The task: find the thickness of a film with (010) faces at which Zn2CdHgS4 (Cm) has an ionisation energy of 6.16 eV, give or take 0.01 eV. Calculations with PBEsol, run in VASP 6.6.1, will answer it. Keep in mind that runs can only be done at the following settings: 3.9, 5.9, 7.9 and 9.9 Å.

At 5.9 Å, the first run comes out at 6.04 eV. Too low so far. One run is not enough to tell the direction, so the next calculation is at 9.9 Å, giving 5.86 eV. Because the last step took us away from the target, the next setting is 3.9 Å, on the opposite side, giving 6.16 eV. This result is close enough to the target of 6.16 eV, and the search stops here after three runs.